Hunting through crystals of space group P3m1 that contain sulfur for a target mean nearest-neighbour distance

My aim was a crystal with a mean nearest-neighbour distance of 2.646 Å, within 0.010 Å, chosen from 11 crystals of space group P3m1 that contain sulfur. I calculated each candidate's mean nearest-neighbour distance in turn with r2SCAN in VASP.

The mean atomic mass is already known for all candidates, as listed here:

```
candidate     mean atomic mass (u)
CaZnHgS3                        67
Zn5Hg3SeS7                      77
Mg2HgSeS2                       65
Cd3SeS2                         80
ZnCdHgS3                        79
TiWSeS                          86
MgPb2Se2S                      105
BePb2SeS2                       94
ZnHg2PbTe2S2                   124
Zn2BeSeS2                       47
Zn6SeS5                         53
```

To pick the next candidate, I leaned on a pattern seen in earlier results for crystals of space group P3m1 that contain sulfur: where the mean atomic mass is higher, the mean nearest-neighbour distance is mostly larger as well.

The search opens with BePb2SeS2, whose mean nearest-neighbour distance turns out to be 2.488 Å.

Since the value is too low, I chose ZnHg2PbTe2S2, with a mean atomic mass of 124 u, which is higher. The result is 2.640 Å.

This is the crystal I was looking for, and the search ends after two runs.